### Finding a crystal with a chosen mean nearest-neighbour distance among crystals that contain sodium

We want to find, among 12 crystals that contain sodium, a crystal with a mean nearest-neighbour distance of 2.94 Å, allowing 0.05 Å either way. The mean nearest-neighbour distance is calculated one candidate after another with PBEsol in VASP 6.6.1. The table below gives the mean atomic mass of each candidate, which is known in advance.

| candidate | mean atomic mass (u) |
|---|---|
| Na2Mn2CS (P4mm) | 33.32 |
| NaH2N (Fddd) | 9.75 |
| NaFeAs (P4/nmm) | 51.25 |
| NaLaTa2O7 (P4/mmm) | 57.80 |
| NaLiV2O6 (C2/c) | 22.78 |
| Na7AgO4 (R-3m) | 27.73 |
| Na3SbTe4 (Cmmm) | 87.64 |
| NaSc2CuTe4 (P4/mmm) | 85.86 |
| NaCaP (P-62m) | 31.35 |
| Na2TaNbO6 (P4/mmm) | 41.58 |
| NaSb (NiAs type) | 72.38 |
| NaSrP (half-Heusler) | 47.19 |

For crystals that contain sodium, earlier results indicate that mean atomic mass and mean nearest-neighbour distance mostly rise together: those with a higher mean atomic mass tend to have a larger mean nearest-neighbour distance. We let this steer the search.

First we calculate Na2TaNbO6 and obtain a mean nearest-neighbour distance of 2.13 Å. The value lies below the target, so the next candidate should have a higher mean atomic mass. We take NaSb, with 72.38 u, and obtain 2.93 Å. With this result the search ends, since the crystal matches the target of 2.94 Å.